The search covers 9 crystals that contain samarium, with a target formation energy of -0.711 eV/atom and a tolerance of 0.090 eV/atom. Calculations are made with MACE-MPA-0 in MACE 0.3.16, one candidate at a time. Values of mean nearest-neighbour distance already calculated for the candidates are collected in the following table.

| candidate | structure | mean nearest-neighbour distance (Å) |
|---|---|---|
| SmAuSn | P6_3mc | 2.91 |
| SmGa3Au | I-4m2 | 2.67 |
| LaSmCuO4 | I4mm | 2.19 |
| SmYAu2Bi4 | P4mm | 3.16 |
| LaSm | R-3m | 3.68 |
| SmYCuO4 | I4mm | 2.14 |
| SmHfSi | I4/mmm | 2.93 |
| SmSbTe | P4/nmm | 3.15 |
| SmTiSO2 | P4/mmm | 2.21 |

In choosing among the candidates, use is made of the observation that, for crystals that contain samarium, a larger mean nearest-neighbour distance mostly goes with a higher formation energy. A formation energy of -2.782 eV/atom is obtained for LaSmCuO4, the first candidate. This is too low, so a crystal with a larger mean nearest-neighbour distance is taken next: SmYAu2Bi4, with 3.16 Å. It gives -0.551 eV/atom. A linear estimate from the last two results places the target near a mean nearest-neighbour distance of 3.09 Å. The closest remaining candidate, SmSbTe at 3.15 Å, yields -1.175 eV/atom. The search was ended without a match. From the results obtained and the rule applied in the search, the wanted crystal is expected to have a mean nearest-neighbour distance between 3.15 Å and 3.16 Å, but none of the untried candidates falls in this range. The closest value was found for SmYAu2Bi4, at -0.551 eV/atom.